For Cu3Ag3Pt (Cmcm), at which biaxial strain in the (100) plane does the density come to 11.516 g/cm³ within 0.007 g/cm³? This is settled by r2SCAN calculations in VASP 6.6.1. The set-up allows -0.5, 0, +0.5 and +1 % only, so any answer has to come from one of these.

First run at 0 %: 11.563 g/cm³. Because stretching a crystal usually lowers its density, and the current value is too high, +1 % is the setting to try next. It gives 11.470 g/cm³.

By a linear estimate the target sits at about +0.51 %, so the next run is at the nearest available setting, +0.5 %. Result: 11.515 g/cm³. This meets the target of 11.516 g/cm³ to within the tolerance, and the search ends.